The aim is to find the isotropic strain at which WSe2 (P6_3/mmc) has a band gap of 0.72 eV, within 0.01 eV. Each run is a PBEsol calculation in the unnamed code. Runs can only be done at 0, +0.6, +1.2, +1.8, +2.4 and +3 %.

At 0 %, the first value is 0.67 eV.

The result of the first run, taken at an end of the available settings, is too low. This leaves the settings on one side only. With +0.6 %, the calculation gives 0.72 eV. That meets the target within the tolerance, so the search finishes with two runs.